At which strain along [0001] under uniaxial stress does the volume per atom of CaMg2Bi2 (P-3m1) reach 30.0 Å³, within 0.1 Å³? PBEsol calculations in GPAW answer this. The available settings are -1.5, 0, +1.5 and +3 %, and no others.

At 0 %, the first result is 29.5 Å³.

The current result is too low. Because stretching a crystal usually gives it more volume, the step goes to +3 %. It gives 30.0 Å³.

The result is close enough to 30.0 Å³, and the search ends here.